### Finding a match in Young's modulus among crystals of space group P-6m2 that contain nitrogen

The question is which of 12 crystals of space group P-6m2 that contain nitrogen has a Young's modulus of 471.33 GPa, within 9.00 GPa. I calculated the Young's modulus with MACE-MPA-0 in MACE 0.3.16, one candidate at a time. From earlier calculations we already know the volume per atom of every candidate:

```
candidate  volume per atom (Å³)
VWN2                       9.34
Sc5Al3N8                  12.20
Zr2TaNbN4                 11.39
ZrHfN2                    11.96
Ta3Nb5N8                  10.91
Cr3WN4                     8.85
Nb5CN4                    11.08
TaNb5N6                   10.86
TaNb4C2N3                 11.25
TaNb4N5                   10.91
TaNb3N4                   10.85
Ti4AlInN2                 13.88
```

Among crystals of space group P-6m2 that contain nitrogen, the earlier data show volume per atom and Young's modulus mostly moving in opposite directions: a larger volume per atom usually means a lower Young's modulus. The choice of candidates follows that.

The first candidate is TaNb4N5, and its Young's modulus comes out at 459.33 GPa.

That's too low, so next is a crystal with a smaller volume per atom: TaNb3N4, at 10.85 Å³. It gives 464.16 GPa.

This one meets the target of 471.33 GPa, so the search ends here after two runs.